This work finds, by PBEsol calculations with SIESTA 5.4.2, the strain along [0001] under uniaxial stress for which the mean nearest-neighbour distance of Li4NiHg2Sn (R3m) equals 2.6319 Å to within 0.0006 Å. The accessible settings are limited to -0.8, 0, +0.8 and +1.6 %.

Starting from 0 %, the result is 2.6374 Å.

Because stretching a crystal usually moves its atoms apart, a result that is too high points to -0.8 % as the next setting. This run gives 2.6318 Å.

This lies within the tolerance of the target, so the search ends after two runs.

Exactly 2.6319 Å corresponds, by interpolation, to roughly -0.786 %.